We seek the biaxial strain in the (0001) plane at which the volume per atom of GeSn2Se6 (P-31m) equals 25.617 Å³ to within 0.050 Å³. The calculations use r2SCAN+D3(BJ) as implemented in VASP. Runs are limited to -1.2, 0, +1.2 and +2.4 %, and no intermediate settings are available.

The first run, at 0 %, gives 25.250 Å³. So far the value is too low. It is known that stretching a crystal usually gives it more volume. The search therefore moves to +1.2 %, which gives 25.621 Å³. The result is within the tolerance of the target value, so no further runs are needed.